# Crystals that contain indium with a given mean nearest-neighbour distance

The mean nearest-neighbour distance of 17 crystals that contain indium is calculated one by one with PET-OMat-S+D3(BJ) in UPET until one comes to 2.23 Å within 0.03 Å.

Each candidate with its known mean atomic mass:

<table>
<tr><th>candidate</th><th>structure</th><th>mean atomic mass (u)</th></tr>
<tr><td>GaIn5P6</td><td>P-4m2</td><td>69.1</td></tr>
<tr><td>LiInBi8Te14</td><td>P2/m</td><td>149.2</td></tr>
<tr><td>Ga2In2Se3S</td><td>P3m1</td><td>79.8</td></tr>
<tr><td>YAlIn2N4</td><td>I-42m</td><td>50.2</td></tr>
<tr><td>Sc3In2N5</td><td>C2/m</td><td>43.5</td></tr>
<tr><td>GaInP2</td><td>Pmn2_1</td><td>61.6</td></tr>
<tr><td>Al3InSb4</td><td>I-42m</td><td>85.4</td></tr>
<tr><td>InBiSb6Te12</td><td>Pm</td><td>129.3</td></tr>
<tr><td>GaInSe2</td><td>P3m1</td><td>85.6</td></tr>
<tr><td>InAuBr4</td><td>C2/m</td><td>105.2</td></tr>
<tr><td>InBrO</td><td>Pmmn</td><td>70.2</td></tr>
<tr><td>Sc2GaIn3N6</td><td>Cm</td><td>49.0</td></tr>
<tr><td>GaInTeSe</td><td>Cm</td><td>97.8</td></tr>
<tr><td>GaInAsP</td><td>R3m</td><td>72.6</td></tr>
<tr><td>Al3GaIn2P6</td><td>Cm</td><td>47.2</td></tr>
<tr><td>InAs</td><td>zinc blende</td><td>94.9</td></tr>
<tr><td>AlIn3As2P2</td><td>Amm2</td><td>72.9</td></tr>
</table>

The candidates are crystals that contain indium. Earlier results for crystals that contain indium indicate that a higher mean atomic mass mostly comes with a larger mean nearest-neighbour distance, and this guides which candidate is tried.

1. First candidate: GaInP2, giving 2.40 Å.
2. The next candidate, Sc3In2N5, has a lower mean atomic mass of 43.5 u and gives 2.24 Å.

With this result the crystal meets the target of 2.23 Å, after two runs in all.